Finding the biaxial strain in the (0001) plane at which TaSi2C3 (P3m1) reaches a target volume per atom

Target: a volume per atom of 11.466 Å³ ± 0.030 Å³ for TaSi2C3 (P3m1). Runs with PBEsol in the unnamed plane-wave code vary the biaxial strain in the (0001) plane until the target is met. Runs are possible only at -2.4, -1.6, -0.8 and 0 %.

The first try uses -1.6 % and yields 11.266 Å³. Because stretching a crystal usually gives it more volume, a value that is too low calls for a step toward 0 %. That run yields 11.541 Å³. A straight line through the last two runs reaches the target near -0.44 %. The nearest available setting is -0.8 %, which gives 11.404 Å³. -0.8 % and 0 % sit next to each other in the list of settings. Their results enclose 11.466 Å³, but each misses it by more than the tolerance. The search stops here with -0.8 % as the closest, at 11.404 Å³. A straight line between the two points crosses the target near -0.44 %.